**Search over share of Mo replaced by Mn for a target lattice parameter a of MoC (WC type)**

Goal: the share of Mo replaced by Mn at which the lattice parameter a of MoC (WC type) reaches 2.8398 Å, within 0.0030 Å. Calculations use PBEsol in Quantum ESPRESSO. The choice is limited to 0, 5.56, 12.5 and 25 %. Runs at other settings are not possible.

The search starts at 0 %, which gives 2.8895 Å. Run one was at an extreme setting. The value was above the target. Only one direction is left to search. 12.5 % was tried next. Result: 2.8652 Å. Drawing a straight line through the two latest runs points to about 25.6 %. So the next run is at 25 %, which gives 2.8380 Å. The target was 2.8398 Å. This result is within the tolerance. No further runs are needed.